**Electron affinity across films that contain aluminium: a screening study**

Using LDA in Quantum ESPRESSO, candidates from 14 films that contain aluminium are calculated one after another to find an electron affinity of 5.006 eV, within 0.070 eV. Structures used here come from an earlier relaxation with r2SCAN. From earlier calculations, the band gaps of the candidates are as follows.

\begin{tabular}{lrrr}
\hline
candidate & crystal structure & film & band gap (eV) \\
\hline
InAlN2(11-20) & R3m & 9.9 Å & 0.853 \\
Al2GaAs3(010) & Imm2 & 6.1 Å & 0.348 \\
AlInSbP(11-20) & R3m & 10.7 Å & 0.727 \\
AlIn2SbP2(010) & Imm2 & 10.7 Å & 0.397 \\
Al2Ge2O7(001) & C2/c & 13.7 Å & 3.393 \\
AlSiP3(001) & Pnma & 12.1 Å & 0.390 \\
TaAlO4(001) & P2/c & 7.3 Å & 2.925 \\
AlInAsP(11-20) & P3m1 & 8.2 Å & 1.588 \\
Al3As2P(010) & Imm2 & 17.9 Å & 0.952 \\
Al2CO(11-20) & P-6m2 & 8.6 Å & 2.269 \\
AlBN2(010) & Cm & 6.7 Å & 2.069 \\
Al3Ga2As5(11-20) & R3m & 8.0 Å & 1.051 \\
ScAl2InN4(11-20) & P3m1 & 8.3 Å & 1.438 \\
Al3AsPN(11-20) & P3m1 & 5.5 Å & 0.650 \\
\hline
\end{tabular}

Guiding the choice is a trend seen in earlier results for films that contain aluminium, where a larger band gap mostly goes with a smaller electron affinity. The search opens with Al3Ga2As5(11-20), which gives 4.346 eV. With the result too low, Al2GaAs3(010) is chosen for its smaller band gap of 0.348 eV. It yields 5.033 eV. Thus the crystal being looked for is found after two runs.